Target: a formation energy of -2.0870 eV/atom, within 0.0700 eV/atom. The candidates are 12 crystals that contain cadmium. Their formation energy is calculated one by one with r2SCAN in GPAW 26.7.0. The table below gives the known mean atomic mass of each candidate.

```
candidate,structure,mean atomic mass (u)
SrCd,CsCl type,100
CdSnTeSe,Ima2,109
MgCdHgTe3,P3m1,120
Cd3Pb9Te6Se4S2,C2/m,139
ZnCd3Si2Ge2O12,P1,40
Mg2BeCd2HgTe6,Pm,104
Zn2Cd2HgTe5,Cm,119
MgZn2CdSi2O8,C2/m,32
Cd2Hg3Te4Se,C2,142
Mg3Zn2CdO6,Pm,34
Cd3PbTe4,Pm-3m,132
RbCdHCO3,P-6m2,37
```

The candidates are crystals that contain cadmium. For such crystals that contain cadmium, earlier results link a higher mean atomic mass with a higher formation energy in most cases. The choice relies on this link. Cd3Pb9Te6Se4S2 is calculated first. Its formation energy is -0.5551 eV/atom. This lies above the target. The search moves to a lower mean atomic mass. The candidate is ZnCd3Si2Ge2O12 (40 u), and it gives -1.8236 eV/atom. That is too high. The next candidate has a lower mean atomic mass. It is MgZn2CdSi2O8, with a mean atomic mass of 32 u. It gives -2.2482 eV/atom. The last two results define a straight line. It reaches the target at a mean atomic mass of roughly 35 u. Mg3Zn2CdO6, at 34 u, is the nearest remaining crystal. It yields -2.1279 eV/atom. That is the crystal looked for. No further candidates are needed.